Among 14 crystals that contain sulfur, the one with a shear modulus of 27 GPa, within 1 GPa, is sought. The shear modulus is calculated for one candidate at a time, with PBEsol in GPAW. Earlier work provides volume per atom for each candidate, as listed in the following table.

```
candidate	structure	volume per atom (Å³)
Mg3ZnS2O2	Cmmm	13.739
BeCdSeS	R3m	20.568
In2TeS	Pmn2_1	26.852
Sn3SeS2	P-3m1	24.433
Mg3HgSe2S2	P3m1	25.053
Cd3PbS4	Pm-3m	21.029
GeSnSeS	Pmc2_1	22.643
LuS	rock salt	18.729
CsLiS	P6_3/mmc	26.980
Al2In2SeS3	Pm	22.111
Sr2SeS	P4/mmm	28.270
AgBi2S3Br	P2_1/m	23.290
BaLi2S2	P-3m1	22.277
SrMgS2	P4/mmm	22.748
```

Earlier results are available for crystals that contain sulfur. They show that those with a larger volume per atom mostly have a lower shear modulus, and the candidates are chosen accordingly. First, Al2In2SeS3 is calculated. The result is 22 GPa. The value is too low. The next candidate, BeCdSeS, has a smaller volume per atom (20.568 Å³). For it, 28 GPa is obtained. The crystal sought has therefore been found.